The question is which of 9 crystals of space group R3m that contain arsenic has a band gap within 0.060 eV of 1.413 eV. Calculations with r2SCAN+rVV10 in VASP are made for one candidate after another. The structures were not relaxed at the level used here. They were relaxed beforehand with LDA. The candidates and their known mean atomic masses are listed below.

| candidate | mean atomic mass (u) |
|---|---|
| Cd2AsBr | 95 |
| Mg2AsBr | 51 |
| Zn2AsBr | 71 |
| GaAlAs2 | 62 |
| AlGa4As3P2 | 59 |
| Cu2AsBr | 70 |
| Al2In2As3P | 67 |
| Al3GaAsP3 | 40 |
| CdHgAsI | 129 |

Among crystals of space group R3m that contain arsenic, a higher mean atomic mass mostly goes with a smaller band gap, as earlier results show. The search uses this to choose the next candidate.

1. The first candidate, AlGa4As3P2, gives 1.550 eV.
2. Since the result is too high, GaAlAs2 is chosen next for its higher mean atomic mass of 62 u. It yields 1.432 eV.

This value is within the tolerance. The search thus ends after two runs with this crystal.